We search 12 crystals of space group F222 for a mean nearest-neighbour distance of 2.5198 Å, within 0.0100 Å. Candidates are calculated one by one with LDA in SIESTA.

The mean atomic mass is already known for each candidate.

```
candidate	mean atomic mass (u)
ZrTiSi4	42
TiNbSi4	42
SnPb	163
ScTaAl2As2	72
TiMoSi4	43
ScTaIn2As2	101
ScTaCd2As2	100
VSiGe	51
ScTaGa2As2	86
ScVAl2Sb2	66
HfVAl2Sb2	88
TiTaSi4	57
```

Among crystals of space group F222, those with a higher mean atomic mass mostly have a larger mean nearest-neighbour distance, according to earlier results. The search follows this. ScTaCd2As2 is tried first. Its mean nearest-neighbour distance is 2.7604 Å. We need to come down, so we choose TiTaSi4, whose mean atomic mass is lower, at 57 u. This gives 2.5157 Å. This crystal fits. No further candidate is needed.